**How we picked a crystal by its band gap from crystals of space group P-42m**

The question was which of 9 crystals of space group P-42m had a band gap of 2.69 eV, within 0.06 eV. We calculated the band gap one candidate at a time, with LDA in GPAW 26.7.0.

The table below gave the volume per atom for every candidate, taken from earlier calculations.

```
candidate	volume per atom (Å³)
AlGaIn2As4	24.639
AlGa2InAs4	23.494
Ga4SbAs2P	22.987
ZrHf2TiS8	18.863
Al2GaInP4	21.124
In4SbAs2P	28.003
Al4SbAs2P	23.165
ScAlGa2N4	11.730
In4SbAsP2	27.250
```

For crystals of space group P-42m, earlier results suggested that when the volume per atom was larger, the band gap was mostly smaller. That steered the choice.

1. We started with Al2GaInP4, which gave 1.45 eV.
2. With the result below the target, we chose ScAlGa2N4, which had a smaller volume per atom at 11.730 Å³, and got 2.68 eV.

This was the crystal we wanted, so we stopped there.